Which of 12 crystals that contain zirconium has a formation energy of −0.97 eV/atom, within 0.10 eV/atom? We calculate the formation energy with r2SCAN in the unnamed code, one candidate after another.

The following table shows the volume per atom of each candidate, taken from earlier calculations.

```
candidate     structure  volume per atom (Å³)
ZrMo2CN2           Imm2                 11.09
Zr2HfO6           P-3m1                 10.92
Zr2TiSiO8          Cmm2                 10.88
ZrRuSi             Pnma                 16.12
Zr3HfSi4           Pmmm                 18.10
ZrHfSiC          P4/mmm                 16.07
ZrHf2TiO8          Pmm2                 10.84
LiZrNbCu           Pmm2                 16.38
ZrTaMo2Si8         C222                 14.49
Zr2Hf2TaNbN6       Amm2                 11.48
ZrN           rock salt                 12.06
ZrCdN2             P3m1                 13.90
```

Among crystals that contain zirconium, a larger volume per atom mostly goes with a higher formation energy, according to earlier results. The search uses this to pick the next candidate.

For the first candidate, Zr2TiSiO8, the calculation yields −3.29 eV/atom.

We continue with ZrRuSi, whose volume per atom is larger at 16.12 Å³, because the last result is too low. This yields −0.99 eV/atom.

This crystal meets the target of −0.97 eV/atom, and the search stops.